The aim of this part is to find the share of Cd replaced by Ba at which the density of CdF2 (fluorite) reaches 5.58 g/cm³, to within 0.07 g/cm³, using PBEsol calculations in Quantum ESPRESSO. Only the settings 0, 25, 50, 75 and 100 % were available for the runs.

Starting at 75 %, the calculation returns 5.27 g/cm³. Because the value is too low and the direction is not yet known, the next run was made at 25 %, and it gives 5.95 g/cm³.

Drawing a straight line through the last two results, the target would be reached at about 52 %. The closest setting available is 50 %, and it gives 5.60 g/cm³. As this falls within the allowed deviation from 5.58 g/cm³, the search stopped here, having taken three runs in total.